Search among crystals of space group P-6m2 for a given transverse speed of sound

Target: a transverse speed of sound of 2.2 km/s, within 0.1 km/s, among 10 crystals of space group P-6m2. Each candidate is calculated in turn with PET-OMat-S in UPET. Earlier calculations give the following values of volume per atom for the candidates.

```
candidate    volume per atom (Å³)
Ni4HgGe                     13.11
SrAlPt                      25.06
Zr3HfN4                     12.04
AlCu12Sn3                   13.95
Cs2ZrPCl                    40.59
Ta3WN4                      10.82
CoCuAg2                     14.72
ScGaIn2O6                   12.63
ZrNi6Si4                    12.28
TaNbCo12Mo2                 11.74
```

Among crystals of space group P-6m2, a larger volume per atom has mostly gone with a lower transverse speed of sound in earlier results. The choice is guided by this.

1. For SrAlPt, taken first, the transverse speed of sound is 1.5 km/s.
2. Too low. Next comes CoCuAg2, whose volume per atom is smaller (14.72 Å³). Result: 1.9 km/s.
3. To bring the result up, TaNbCo12Mo2 is calculated next, with a smaller volume per atom of 11.74 Å³. It gives 3.3 km/s.
4. From a straight line through the two latest results, a volume per atom of about 14.08 Å³ is expected to meet the target. AlCu12Sn3, with 13.95 Å³, is nearest among the remaining ones. Result: 2.2 km/s.

The target of 2.2 km/s is met by this crystal. The search is complete after four runs.